# Search over pressure for a chosen lattice parameter b in Mn2CoNi (Pmmm)

This section records a search for the pressure that brings the lattice parameter b of Mn2CoNi (Pmmm) to 3.5198 Å, with a tolerance of 0.0004 Å. All runs use PET-OMat-S in UPET 0.3.1. Calculations are available only at the following settings: 0, 4, 8 and 12 GPa.

The search begins at 0 GPa, which gives 3.5280 Å. It is known that pressure usually shortens the lattice parameters. With the current value too high, the next run therefore uses 4 GPa and returns 3.5236 Å. A straight line through the last two runs reaches the target at about 7.5 GPa. The nearest available setting is 8 GPa, which gives 3.5218 Å. A linear estimate from the last two runs puts the target at about 12.4 GPa. The closest setting available is 12 GPa, and it gives 3.5200 Å. This value is acceptable, being within the tolerance, and the search concludes with four runs in all.